## Adjusting the biaxial strain in the (0001) plane to set the volume per atom of SiGe (P6_3mc)

For SiGe (P6_3mc), we search for the biaxial strain in the (0001) plane that brings the volume per atom to 20.08 Å³ within 0.07 Å³. Each run is an LDA calculation in CP2K 2026.2. For this question the available settings are -4.5, -3, -1.5 and 0 %. Intermediate values cannot be run.

Our starting point is 0 %, which gives 20.59 Å³. The result so far is too high, and stretching a crystal usually gives it more volume. On that basis the search continues with -3 %, which returns 19.58 Å³. A straight line through the last two runs reaches the target at about -1.5 %. The nearest available setting is -1.5 %, which gives 20.08 Å³. That is within tolerance: -1.5 % gives 20.08 Å³, against a target of 20.08 Å³.